### Selection of a crystal with a required elastic constant C12 from crystals of space group R-3m

This entry records the search for a crystal, among 10 crystals of space group R-3m, with an elastic constant C12 of 38.24 GPa, within 6.00 GPa. The elastic constant C12 is calculated with MACE-MPA-0 in MACE, one candidate at a time.

The mean nearest-neighbour distance of each candidate is known from earlier calculations and is listed below.

| candidate | mean nearest-neighbour distance (Å) |
|---|---|
| Al2Ni3Cu3 | 2.44 |
| ZrCuN2 | 2.22 |
| CaMgS2 | 2.70 |
| ErNbO2 | 2.30 |
| Sn2SeO3 | 2.24 |
| Ti4VN5 | 2.10 |
| Mn2CdFe4Pb | 2.65 |
| V5CN4 | 2.03 |
| Fe3Mo3Sn2 | 2.62 |
| Sn3PbS4 | 2.94 |

Among crystals of space group R-3m, earlier results indicate that a larger mean nearest-neighbour distance mostly goes with a lower elastic constant C12. The choice of candidates follows this trend. Calculated first, Ti4VN5 gives an elastic constant C12 of 134.13 GPa. Too high, so Al2Ni3Cu3 is tried next, with a larger mean nearest-neighbour distance of 2.44 Å. Its result is 114.97 GPa. That is too high, so the next candidate has a larger mean nearest-neighbour distance: CaMgS2, at 2.70 Å. It gives 39.44 GPa. The deviation from the target is within the tolerance, which identifies this crystal as the one sought.